Among 12 crystals that contain zinc, which has a band gap of 1.709 eV, within 0.100 eV? To find out, we calculated the band gap of one candidate at a time with r2SCAN in VASP. We did not relax the structures again. They had already been relaxed with PBE. Before the search, the mean atomic mass of each candidate was already available. It is listed below.

```
candidate             mean atomic mass (u)
ZnCdP2O7 (C2)                         32.0
MgZnO2 (P4/mmm)                       30.4
ZnFeNiAu (Pmm2)                       94.2
Zn2Ag3 (R-3m)                         90.9
CdZnS2 (F-43m)                        60.5
CaZnPI (R3m)                          65.8
ZnH2SeO5 (C2/c)                       25.2
MgZnHg2Te2Se2 (Pmm2)                 113.0
MgZnHgTe3 (P3m1)                     112.2
ZnCd2S3 (I-4m2)                       64.4
MgZnH4Se2O10 (P-1)                    22.9
Zn2Cd3SeS4 (R3m)                      67.5
```

For crystals that contain zinc, earlier results indicate that the band gap is mostly smaller where the mean atomic mass is higher. The choice of candidates follows this trend.

The first candidate is Zn2Ag3, whose band gap comes out as 0.000 eV. The value lies below the target. A crystal with a lower mean atomic mass is therefore next: CdZnS2, whose mean atomic mass is 60.5 u. It gives 1.788 eV. That matches the target of 1.709 eV, so this is the crystal sought, found after two runs.